## AlRu (CsCl type): finding the pressure that gives the wanted volume per atom

The question here is which pressure gives AlRu (CsCl type) a volume per atom of 12.87 Å³, within 0.03 Å³. I calculated it with PBEsol in the unnamed code. The only settings available for runs are 0, 2.5, 5 and 10 GPa.

First run: 10 GPa, result 12.64 Å³. The result so far is too low. Since pressure lowers the volume per atom, I moved to 2.5 GPa, which gives 13.03 Å³. Drawing a straight line through the last two results puts the target near 5.6 GPa. So next is 5 GPa, giving 12.89 Å³. That is within the tolerance, so the search ends here.